Using PET-OMAD-S in UPET 0.3.1, I searched 11 crystals of two elements for a maximum zone-centre phonon frequency without LO shift of 283.0 cm⁻¹, within 10.0 cm⁻¹, one calculation at a time. Earlier calculations already give the mean nearest-neighbour distance of each candidate, and I have collected them in the table below.

```
candidate  structure  mean nearest-neighbour distance (Å)
CaBr2         rutile                                 2.87
Si5Sn           P3m1                                 2.39
Mo6C5           C2/m                                 2.13
SnAs       rock salt                                 2.86
W4Mo3         I4/mmm                                 2.72
Ta3Al5          Pmmm                                 2.73
Si5Ge7            P3                                 2.38
NbW3            P2/m                                 2.74
TiW4            I4/m                                 2.72
WMo3            Cmmm                                 2.71
NiCu3          P-6m2                                 2.49
```

Earlier results offer a useful hint for crystals of two elements. Those with a larger mean nearest-neighbour distance mostly have a lower maximum zone-centre phonon frequency without LO shift, so I chose with that in mind.

1. I began with NbW3 and got 234.1 cm⁻¹.
2. Falling short of the target, I turned to a crystal with a smaller mean nearest-neighbour distance, WMo3 at 2.71 Å. It gives 250.5 cm⁻¹.
3. Since the value is too low, I chose NiCu3, with a mean nearest-neighbour distance of 2.49 Å, which is smaller. The result is 277.9 cm⁻¹.

That value is what I was looking for, so the search ends with this crystal.